For BaSrZr2O6 (Pmm2), the strain along [001] under uniaxial stress is sought at which the band gap comes to 3.26 eV within 0.01 eV. The runs use LDA in VASP. Calculations are available only at the following settings: -2.4, 0, +1.2 and +2.4 %.

The first run, at 0 %, gives 3.24 eV.
The value is too low. With only one run the direction is unknown, so a second run follows at +2.4 %, giving 3.34 eV.
The target lies between the results at 0 % and +2.4 %, so the next run is at +1.2 %. It gives 3.29 eV.
The search ends without a setting that meets the target. The settings 0 % and +1.2 % are adjacent, and their results enclose 3.26 eV, yet both lie outside the tolerance. Of the two, 0 % comes closest with 3.24 eV. Interpolating linearly gives about +0.5 %.